Which of the sheets that contain aluminium has the wanted band gap

Among 9 sheets that contain aluminium, one with a band gap of 8.293 eV is wanted. Results within 0.200 eV count as a match. The band gap comes from PBE calculations in GPAW, done for one candidate after another. We begin with known values. The following table gives the mean nearest-neighbour distance of each candidate from earlier calculations.

| candidate | mean nearest-neighbour distance (Å) |
|---|---|
| Sc2Al3InTe6S3 | 2.685 |
| AlGaSe2 | 2.466 |
| AlInTe2S | 2.722 |
| Al3Se2S | 2.401 |
| Al3Ga2InTe6 | 2.634 |
| Al5GaSe3S3 | 2.375 |
| AlCl3 | 2.346 |
| AlF3 | 1.847 |
| Al2Cl5F | 2.168 |

We use a trend to guide the search. For sheets that contain aluminium, earlier results link a larger mean nearest-neighbour distance to a smaller band gap in most cases.

I started with AlGaSe2. The calculation gives 2.181 eV.

The value lies below the target. A crystal with a smaller mean nearest-neighbour distance is therefore next. This is AlF3, at 1.847 Å. The result is 8.304 eV.

The target of 8.293 eV is met within the tolerance. The search over crystals took two runs.